Finding the thickness of a film with (11-20) faces that gives In2PN (P3m1) the wanted minimum direct gap

Which thickness of a film with (11-20) faces gives In2PN (P3m1) a minimum direct gap of 0.648 eV, within 0.080 eV? Calculations with HSE03 in VASP 6.6.1 settle this. We take the structures from an earlier relaxation with PBE. We can run the calculations only at 3.9, 5.8, 7.8 and 9.7 Å.

Our first run uses 3.9 Å and returns 2.316 eV.

Our first run sits at an extreme setting, and its value comes out too high. Only settings on one side remain, so we try 5.8 Å next, which gives 1.263 eV.

Since the last step helps but is too small, we go on to 9.7 Å and obtain 0.668 eV.

This lies within the tolerance, so the search stops here after three runs.